# A chosen formation energy sought among crystals of four elements

Target: a formation energy of −0.4127 eV/atom within 0.1000 eV/atom, among 12 crystals of four elements. Each candidate is calculated in turn with PBEsol in Quantum ESPRESSO 7.5. Already known mean atomic mass per candidate:

\begin{tabular}{lr}
\hline
candidate & mean atomic mass (u) \\
\hline
Ba2TaFeO6 (P4/mmm) & 60.7 \\
SrTaSbO6 (F-43m) & 54.0 \\
Sc4Cu3AgO8 (R-3m) & 37.9 \\
Na2YSe2F (Cmmm) & 52.0 \\
Ba3HfTi2O9 (Cmm2) & 55.3 \\
ZrHfTi2O8 (I-4m2) & 41.1 \\
MgSc4MnSe8 (F-43m) & 63.6 \\
SrCa2AsN (P4/mmm) & 51.3 \\
CdCu2SiSe4 (Pmn2\_1) & 72.9 \\
CsK3Ag4F12 (P422) & 45.5 \\
TiWSiGe (Pmm2) & 83.1 \\
BaPd2AsP (P4mm) & 91.2 \\
\hline
\end{tabular}

Previous results for crystals of four elements mostly pair a higher mean atomic mass with a higher formation energy, and candidates are chosen accordingly.

Candidate 1 is Na2YSe2F, with a formation energy of −1.8833 eV/atom. Since the target is undershot, the next candidate is CdCu2SiSe4, whose mean atomic mass is higher at 72.9 u, and it returns −0.3575 eV/atom. Match found after two runs: this crystal meets −0.4127 eV/atom within tolerance.